Candidate by candidate, MACE-MPA-0 calculations in MACE test 9 crystals of space group R3m that contain phosphorus for a minimum optical phonon frequency within 2 cm⁻¹ of 47 cm⁻¹. We already know the mean atomic mass for all candidates. Here are the values.

| candidate | mean atomic mass (u) |
|---|---|
| Ga5P4N | 48.7 |
| Al5P4N | 27.3 |
| B5P4N | 19.2 |
| Al4SbAsP2 | 45.8 |
| In4SbP2N | 82.1 |
| KScPBr | 48.7 |
| In5P4N | 71.2 |
| Ag6SbPTe6 | 111.8 |
| GaInSbP | 84.3 |

For crystals of space group R3m that contain phosphorus, earlier results link the two properties in opposite directions: where the mean atomic mass is higher, the minimum optical phonon frequency is mostly lower. That pattern steers the search.

For B5P4N, the first candidate, the calculation returns 123 cm⁻¹.

That is too high, so we pick a crystal with a higher mean atomic mass: GaInSbP, with 84.3 u. It gives 47 cm⁻¹.

That matches the target of 47 cm⁻¹, and the search ends after two runs.